Locating a crystal of a given work function among films that contain oxygen

The study searches 12 films that contain oxygen for one with a work function of 3.99 eV, within 0.10 eV. We compute the work function for one candidate after another, using PBE in the unnamed code.

Each candidate already has a calculated mean nearest-neighbour distance, shown in the table.

\begin{tabular}{lrrr}
\hline
candidate & crystal structure & film & mean nearest-neighbour distance (Å) \\
\hline
IrWO5(110) & Amm2 & 5.5 Å & 1.7755 \\
Ti2O(10-11) & CdI2 type & 11.4 Å & 2.0950 \\
SrRuO3(001) & Pnma & 5.6 Å & 2.0349 \\
Ca3Cu2Cl2O4(101) & I4/mmm & 11.4 Å & 2.2159 \\
Ba6Pd5Pb4O15(100) & – & 10 Å, Pb at the surface & 2.1978 \\
HfWO4(010) & Pmn2\_1 & 9.8 Å & 1.9739 \\
Ba6Sr4Pd5O15(100) & – & 10 Å, Sr at the surface & 2.2022 \\
Mg3Zn4Cu2O9(010) & – & 15 Å, Cu at the surface & 1.9501 \\
EuGdO2(11-20) & R3m & 3.8 Å & 2.2412 \\
TiNbO4(100) & I-4m2 & 7.9 Å & 1.8890 \\
Fe2TeO6(001) & P4\_2/mnm & 13.4 Å & 1.9003 \\
Na3WMo2O6(100) & C2/m & 10.1 Å & 2.0829 \\
\hline
\end{tabular}

The search draws on earlier results for films that contain oxygen, in which the work function is mostly smaller where the mean nearest-neighbour distance is larger.

Ba6Sr4Pd5O15(100) comes first and gives 2.82 eV. Since the value lies below the target, we choose a smaller mean nearest-neighbour distance and calculate Na3WMo2O6(100) (2.0829 Å), which gives 3.13 eV. The value falls short, so we move to HfWO4(010), with a smaller mean nearest-neighbour distance of 1.9739 Å. It returns 5.09 eV. A linear estimate from the last two results suggests a mean nearest-neighbour distance of about 2.0351 Å. Among those left, SrRuO3(001) is closest with 2.0349 Å. Its result is 3.96 eV. This crystal meets 3.99 eV, and the search concludes.